Runs with r2SCAN in the unnamed plane-wave code are used to find the pressure at which Co2Ni2RuSi10 (R3m) has a density of 5.52 g/cm³, to within 0.02 g/cm³. Calculations are available only at the following settings: 0, 3, 6 and 12 GPa.

Starting at 0 GPa, the result is 5.21 g/cm³. Because pressure raises the density, a value that is too low points the search towards 3 GPa, where the result is 5.29 g/cm³. On a straight line through the two latest runs, the target falls at about 11.6 GPa. At 12 GPa, the nearest setting, the value is 5.52 g/cm³. As this falls within the tolerance, the search is complete.